# Locating a crystal with a given minimum direct gap among crystals that contain zinc

For 10 crystals that contain zinc, a minimum direct gap of 1.09 eV is sought, within 0.09 eV. One candidate at a time is calculated, using optB86b-vdW in VASP 6.6.1. For the structures, an earlier relaxation with PBE was used. The mean atomic mass of each candidate is available beforehand. It is shown here.

```
candidate   structure  mean atomic mass (u)
ZnCdSeS          Pmm2                 72.21
HfZn2SnO6          R3                 52.40
Zn3TeS2          P3m1                 64.64
ZnS            P6_3mc                 48.72
HfZn2GeO6          R3                 47.79
ZnCdPb6Se8       P2/m                128.30
HfZn2SiO6          R3                 43.33
ZnBeO2           P3m1                 26.60
ZnGeP2          I-42d                 49.99
HfZn2PbO6          R3                 61.24
```

Earlier results for crystals that contain zinc show that those with a higher mean atomic mass mostly have a smaller minimum direct gap. This is used to guide the choice. The search begins with HfZn2GeO6. It gives 2.83 eV. This is too high. So a crystal with a higher mean atomic mass is taken next: ZnCdSeS, with 72.21 u. It gives 0.81 eV. By a linear estimate, a mean atomic mass of about 68.83 u is needed. The closest remaining candidate is Zn3TeS2 (64.64 u). The result is 0.17 eV. Against the rule of thumb, Zn3TeS2 led away from the target. Clearly, the mean atomic mass does not decide everything. Further candidates are tried. Since the value is too low, a crystal with a lower mean atomic mass is chosen next. This is ZnGeP2, with 49.99 u, and it gives 1.15 eV. The crystal sought has therefore been found.